The question is at which biaxial strain in the (001) plane the minimum direct gap of Cs2AlGaS4 (C2) reaches 3.084 eV, within 0.009 eV. Calculations with PBEsol in GPAW answer it. Only the settings -2.4, -1.2, 0, +1.2 and +2.4 % are available for runs.

At -2.4 % the result is 3.250 eV. The opening run used the extreme setting at one end. Its value lay above the target. The remaining candidates all lie on one side of it. Of these, 0 % comes next. It yields 3.162 eV.

The last two runs define a straight line. It meets the target at about +2.1 %. At +2.4 %, the nearest setting, the value is 3.079 eV. This lies within the tolerance, and the search ends.